Among 11 crystals that contain zirconium, which has a band gap of 2.67 eV, within 0.20 eV? We calculate the band gap for one candidate after another with HSE06 in VASP. The geometries used here come from an earlier relaxation with PBE+D3(BJ).

Known values of the mean atomic mass for the candidates are as follows.

```
candidate    structure  mean atomic mass (u)
ZrHf3Se8          P2/m                   105
ZrNCl             R-3m                    47
ZrHfTeSeS2          Pm                    90
CeZrS2O2           R3m                    55
ZrTiI2N2          Pmm2                    70
ZrS3            P2_1/m                    47
ZrPt2Se6         P-3m1                   106
ZrMo2O8          P-3m1                    37
Zr2I3Br3            Pm                   100
ZrHf2TiCl16         P1                    53
ZrPtSe2S2         P2/m                    85
```

The choice is guided by a trend seen in earlier results for crystals that contain zirconium: a higher mean atomic mass mostly comes with a smaller band gap.

1. The first run concerns CeZrS2O2 and gives 2.18 eV.
2. The result falls short of the target. We therefore choose ZrNCl, whose mean atomic mass is lower (47 u), and obtain 2.78 eV.

The search therefore ends with this crystal.